**Picking one of the films with (11-20) faces by its net spin moment per atom**

Task: among 13 films with (11-20) faces, locate one whose net spin moment per atom lies within 0.060 μB of 0.787 μB. Each candidate gets its own PBE calculation in GPAW.

The table lists the mean nearest-neighbour distance of every candidate, taken from earlier calculations.

| candidate | crystal structure | film | mean nearest-neighbour distance (Å) |
|---|---|---|---|
| TiInAs2(11-20) | P3m1 | 6.3 Å | 2.552 |
| Ni2Au5Pd3(11-20) | – | 7 Å, Ni at the surface | 2.657 |
| FeSe(11-20) | NiAs type | 7.7 Å | 2.510 |
| CrCuS2(11-20) | R3m | 5.3 Å | 2.263 |
| CrAgSe2(11-20) | R3m | 3.8 Å | 2.466 |
| MnBi(11-20) | NiAs type | 6.5 Å | 2.824 |
| MnCrTe2(11-20) | R3m | 4.4 Å | 2.706 |
| FeAuSe2(11-20) | R3m | 4.1 Å | 2.427 |
| CoCu(11-20) | R-3m | 6.2 Å | 2.412 |
| MnCoS2(11-20) | R-3m | 5.3 Å | 2.277 |
| Mn2BiSb(11-20) | P-6m2 | 8.4 Å | 2.738 |
| CrSb(11-20) | NiAs type | 8.0 Å | 2.691 |
| MnB2(11-20) | P6/mmm | 7.5 Å | 1.876 |

The choice follows a trend from earlier results: in films with (11-20) faces, the mean nearest-neighbour distance and net spin moment per atom mostly rise together, so a larger mean nearest-neighbour distance points to a larger net spin moment per atom.

We start with Mn2BiSb(11-20) and get 1.742 μB. Since the value is too high, we try CoCu(11-20), which has a smaller mean nearest-neighbour distance (2.412 Å). Result: 0.868 μB. We need a lower value and turn to MnCoS2(11-20), with a smaller mean nearest-neighbour distance of 2.277 Å. It returns 1.188 μB. The result for MnCoS2(11-20) moves away from the target, against the rule of thumb. So the mean nearest-neighbour distance is not all that counts, and we continue. Since the value is too high, we try CrCuS2(11-20), which has a smaller mean nearest-neighbour distance (2.263 Å). Result: 0.750 μB. This crystal is the one the search looks for, so it stops here.